**Tuning the minimum direct gap of Cs2Sn2Br3Cl3 (Pmm2) by adjusting the biaxial strain in the (001) plane**

At what biaxial strain in the (001) plane does the minimum direct gap of Cs2Sn2Br3Cl3 (Pmm2) reach 1.05 eV, to within 0.03 eV? Calculations with MS2 in VASP answer the question. The crystal structures had already been relaxed with r2SCAN before these calculations were made. The calculations can only be run at a fixed set of settings, however: -2.4, -1.2, 0, +1.2 and +2.4 %.

At 0 %, the starting point, the result is 0.99 eV.

Too low, then. Since one result says nothing about the direction of change, a further run follows at +2.4 %, producing 1.15 eV.

A linear estimate from the last two runs points to roughly +0.9 %, so the next run is at +1.2 %, the nearest available, giving 1.06 eV.

The run at +1.2 %, with 1.06 eV, meets the target, so we can stop after three runs.